Picking a crystal by its surface energy from films with (10-10) faces

The question is which of 9 films with (10-10) faces has a surface energy of 3.3 J/m², to within 0.1 J/m². To answer it, we calculate the surface energy candidate by candidate, using PBE in Quantum ESPRESSO 7.5.

Each candidate's mean nearest-neighbour distance is known from earlier calculations, as shown in this table:

| candidate | crystal structure | film | mean nearest-neighbour distance (Å) |
|---|---|---|---|
| MoGe(10-10) | P6/mmm | 15.6 Å | 2.6293 |
| CsTlI2(10-10) | P-3m1 | 4.5 Å | 3.5231 |
| ZrHfC2(10-10) | R-3m | 4.8 Å | 2.1593 |
| PtPb(10-10) | NiAs type | 11.4 Å | 2.8020 |
| ZrHf(10-10) | R-3m | 6.4 Å | 3.0050 |
| TaW2(10-10) | P-3m1 | 3.9 Å | 2.5095 |
| ZrAl2(10-10) | P6_3/mmc | 4.6 Å | 2.7277 |
| ZrHf2CN2(10-10) | P-3m1 | 5.6 Å | 2.0749 |
| In2Bi(10-10) | P6_3/mmc | 9.5 Å | 3.1333 |

Earlier results tell us something useful about films with (10-10) faces: when the mean nearest-neighbour distance is larger, the surface energy is mostly lower. This guides which candidate we pick.

We begin with ZrHf(10-10), and the result is 1.6 J/m².

The value is below the target. We move to a smaller mean nearest-neighbour distance and pick TaW2(10-10), with 2.5095 Å, which gives 3.3 J/m².

This is the one we were after, with the target of 3.3 J/m² met, and the search ends after two runs.